Search among crystals of space group C2/m for a given minimum direct gap

The question here is which of 10 crystals of space group C2/m has a minimum direct gap of 4.568 eV, within 0.200 eV. I calculated the minimum direct gap for one candidate at a time with PBEsol in Quantum ESPRESSO 7.5.

I list below the formation energy of the candidates, as known from earlier calculations.

| candidate | formation energy (eV/atom) |
|---|---|
| Sr2SiCN4 | -0.702 |
| Y2SiGeO7 | -3.004 |
| La4GaCuO8 | -2.774 |
| HfSiO4 | -3.117 |
| Pb7TeSe6 | -0.511 |
| Li3La2YO6 | -2.801 |
| Sc5Al2N7 | -1.809 |
| Sc5B2N7 | -1.278 |
| Sc5Ga2N7 | -1.505 |
| SiGe7 | 0.010 |

Earlier results show a tendency among crystals of space group C2/m: a higher formation energy mostly goes with a smaller minimum direct gap. This served as a guide for the choice.

I began with Sc5B2N7, which gave 0.923 eV.

The value was too low. HfSiO4 has a lower formation energy (-3.117 eV/atom) and gave 4.959 eV.

I estimated the required formation energy at about -2.939 eV/atom with a straight line through the last two points. Y2SiGeO7, at -3.004 eV/atom, was the closest match left and gave 4.454 eV.

This crystal is the one that was sought, and the search ended after three runs.